**Finding a target formation energy within crystals that contain magnesium**

Using r2SCAN in the unnamed plane-wave code, we calculate the formation energy of 12 crystals that contain magnesium one by one until a value of -2.107 eV/atom, within 0.100 eV/atom, is found. Earlier calculations provide the volume per atom for every candidate. These values are collected below.

| candidate | structure | volume per atom (Å³) |
|---|---|---|
| Mg2CdWSe6 | Imm2 | 30.81 |
| LiMgAuSn | F-43m | 18.18 |
| MgHfAl2O6 | R3 | 9.70 |
| MgAlPO5 | P2_1/c | 12.39 |
| MgHgS2 | Cm | 24.24 |
| BaMgC4 | Cmmm | 19.65 |
| MgHgSe2 | I-42d | 27.82 |
| MgZn3F8 | Immm | 11.36 |
| Mg2TiGeO6 | R3 | 9.97 |
| Mg3Zn2CdO6 | P3m1 | 12.50 |
| Mg2AsH | P4/mmm | 16.10 |
| Mg2Ni3B | R-3m | 11.50 |

Earlier results for crystals that contain magnesium show that those with a larger volume per atom mostly have a higher formation energy. This tendency guides the choice among the candidates.

For MgHgS2, the first candidate, the formation energy comes out as -0.941 eV/atom. Since the result is too high, the next candidate should have a smaller volume per atom. We choose LiMgAuSn, with 18.18 Å³, and obtain -0.421 eV/atom. The result for LiMgAuSn moved away from the target, against the rule of thumb, so the volume per atom is not all that counts. The search continues. Since the result is too high, the next candidate should have a smaller volume per atom. We choose MgHfAl2O6, with 9.70 Å³, and obtain -3.322 eV/atom. A linear estimate from the last two results places the target near a volume per atom of 13.25 Å³. The closest remaining candidate is Mg3Zn2CdO6 (12.50 Å³), which yields -2.144 eV/atom. This crystal matches the target of -2.107 eV/atom within the tolerance and is the one that was looked for.